The task is to find, among 9 crystals of three elements, one whose effective electron mass is 0.632 mₑ within 0.020 mₑ. Candidates are calculated one by one with r2SCAN, using VASP. Geometries were taken from an earlier relaxation with PBE.

Each candidate has a band gap known from earlier calculations. These values appear in the following table.

| candidate | band gap (eV) |
|---|---|
| Al4AsP3 (Amm2) | 1.7 |
| Sc4AlN5 (R-3m) | 0.5 |
| Li3TaO4 (Pmn2_1) | 5.9 |
| MgBeO2 (Cm) | 5.0 |
| Zn5SeS4 (R3m) | 2.0 |
| HfSiO4 (F-43m) | 5.3 |
| RbAgO (I4/mmm) | 1.7 |
| LaTaO4 (P-4m2) | 2.4 |
| KAgO (I4/mmm) | 1.8 |

Among crystals of three elements, a larger band gap has mostly gone together with a larger effective electron mass in earlier results, and the search makes use of this. For Li3TaO4, the first candidate, the calculation gives 0.696 mₑ. With the last value too high, HfSiO4 is taken next, as its band gap (5.3 eV) is smaller. The calculation yields 0.644 mₑ. That matches the target of 0.632 mₑ within the tolerance, so this is the crystal that was looked for.